**Screening crystals of space group Amm2 for a chosen effective electron mass**

We are looking for an effective electron mass of 0.21 mₑ, within 0.02 mₑ, among 13 crystals of space group Amm2. The effective electron mass is calculated for one crystal at a time, with rVV10 in the unnamed plane-wave code. We start from the band gap of the candidates, which earlier calculations provide:

```
candidate,band gap (eV)
AlB2PN2,1.009
Sr2ZrHfO6,3.578
MgSn3O4,0.994
Pb2SeS,0.684
In2ICl,1.029
ScGaBN3,0.854
InB2PN2,0.537
GaInBN3,0.390
Sr3PbO4,1.736
GaB2PN2,1.070
AlGaBN3,2.013
AlBP2,0.751
Sn2SeS,0.454
```

Earlier results for crystals of space group Amm2 show that those with a larger band gap mostly have a larger effective electron mass. We use this to guide the choice. Our first calculation is for MgSn3O4, and it gives an effective electron mass of 0.34 mₑ. Too high a result points to a smaller band gap, and GaInBN3, at 0.390 eV, is calculated next, yielding 0.18 mₑ. From the last two results, a straight line points to a band gap of about 0.503 eV. Among those left, InB2PN2 is closest with 0.537 eV. The calculation gives 0.39 mₑ. Since the result exceeds the target, the next candidate has a smaller band gap. This is Sn2SeS (0.454 eV), which gives 0.22 mₑ. This crystal fits the target, and the search is done.